Ba3HfTi2O9 (Amm2): density against strain along [001] under uniaxial stress

At what strain along [001] under uniaxial stress does the density of Ba3HfTi2O9 (Amm2) reach 6.76 g/cm³, within 0.01 g/cm³? To be settled by PBE calculations in VASP. Possible settings for the runs: -1, 0, +1 and +2 % only.

Began at 0 % and got 6.71 g/cm³.
As the value is too low and stretching a crystal usually lowers its density, the search moves to -1 %. This gives 6.76 g/cm³.
This is close enough to 6.76 g/cm³, so the search ends here, after two runs.